A search was made for the pressure that brought the lattice parameter b of Ni2Ir2SiGe3 (Pm) to 3.4084 Å, within 0.0090 Å, using calculations with PET-OMat-S in UPET. Runs were possible only at the following settings: 0, 4, 8, 12 and 16 GPa.

The first run, at 0 GPa, gave 3.4626 Å. The current value was too high, and because pressure usually shortens the lattice parameters, the search turned to the side this implied. At 8 GPa the result was 3.3705 Å. From a linear estimate based on the last two runs, the target was expected at about 4.7 GPa. The next run, at 4 GPa, gave 3.4142 Å. The value was within the tolerance, so the search concluded after three runs.

The table below lists each of these runs in the order in which it was performed.

```
pressure (GPa)	b (Å)
0	3.4626
8	3.3705
4	3.4142
```